# The share of Ga replaced by In at which GaSb (zinc blende) reaches the wanted volume per atom

To find the share of Ga replaced by In at which GaSb (zinc blende) has a volume per atom of 31.62 Å³ (within 0.30 Å³), I did a series of LDA runs with GPAW 26.7.0. The calculations can only be run at 0, 25, 50, 75 and 100 %.

A first calculation at 100 % came out at 33.16 Å³. The first run used a setting at one end of the range, and its result was too high. That leaves only the settings on one side, so I tried 75 % next, which gave 31.71 Å³. That falls within the tolerance, so no further runs were needed.